HfTi3N4 (C2/m): biaxial strain in the (100) plane required for a given density

Calculations with PET-OMAD-S in UPET were used to find at which biaxial strain in the (100) plane the density of HfTi3N4 (C2/m) came to 8.05 g/cm³, within 0.01 g/cm³. The runs were restricted to the following settings: -3, -2, -1 and 0 %.

The search began at 0 %, where the calculation gave 7.96 g/cm³. -1 % was tried next and gave 8.05 g/cm³. It had been chosen because the value was too low and because stretching a crystal usually lowers its density. The result lay within the tolerance around the target of 8.05 g/cm³, so no further run was made.